We look for the biaxial strain in the (0001) plane that brings the minimum direct gap of AlGa2InO6 (R3) to 2.677 eV, to within 0.008 eV, with PBE calculations run in VASP 6.6.1. No setting other than -1.5, -1, -0.5 and 0 % can be run.

We start at −1 % and obtain 2.632 eV. The value falls short of the target. To find the direction, a second run is made at −1.5 %. It gives 2.680 eV. That meets the target 2.677 eV within the tolerance. Search complete after two runs. By interpolation, the setting for exactly 2.677 eV is about −1.469 %.